**Lattice parameter c of RbTaO3 (C2/m) as a function of share of Rb replaced by K**

This run series determines the share of Rb replaced by K at which the lattice parameter c of RbTaO3 (C2/m) reaches 7.7745 Å, within 0.0200 Å. Each run is a PBEsol calculation in VASP 6.6.1. Only the settings 0, 25, 50, 75 and 100 % are available for runs.

The first run is at 25 %. It gives 8.0376 Å. The result lies above the target. The direction of change is not yet known. The next run, at 50 %, gives 7.9271 Å. A straight line through the last two runs reaches the target at about 85 %. The nearest available setting is 75 %. The run at 75 % gives 7.8579 Å. The last step went in the right direction but not far enough. The next run goes further, to 100 %. It gives 7.7836 Å. This value lies within the tolerance. The search is complete after four runs.